A volume per atom of 21.53 Å³, within 0.03 Å³, was sought for Si7Sn (P-43m) by varying the biaxial strain in the (001) plane. All runs were performed with AM05 in VASP. No settings other than -1, -0.5, 0, +0.5 and +1 % can be used in the calculations.

A first run was made at 0 % and gave 21.67 Å³. The result up to this point was too high. This, together with the fact that stretching a crystal usually gives it more volume, led to -0.5 % being calculated next, and 21.54 Å³ was obtained. The target of 21.53 Å³ was thus met within the tolerance, and no further runs were made.